The task is to find the pressure that gives Ge2As2Te5 (P-3m1) a lattice parameter a of 4.0360 Å within 0.0050 Å. Each run is an LDA calculation in CP2K. The set of possible settings is fixed: 0, 1.5, 3 and 6 GPa.

The first run, at 0 GPa, gives 4.0898 Å.
So far the value is too high. The next setting follows from the fact that pressure usually shortens the lattice parameters, which points to 3 GPa. Its result is 4.0357 Å.
That is within the tolerance, so the search stops here.